In this exercise, the pressure is varied until the density of Ba3Ti2TaO9 (P4/mmm) lies within 0.02 g/cm³ of 7.00 g/cm³. The density is calculated with r2SCAN in VASP. Runs can only be set up at the following settings: 0, 3, 6 and 9 GPa.

Starting at 9 GPa, the result is 7.32 g/cm³. So far the result is too high, and it is known that pressure raises the density. The search therefore continues with 6 GPa and obtains 7.21 g/cm³. Next, a linear estimate from the last two runs gives about 0.3 GPa, so the run is made at 0 GPa. It gives 6.99 g/cm³. The target of 7.00 g/cm³ is now met within the tolerance, and the search is complete.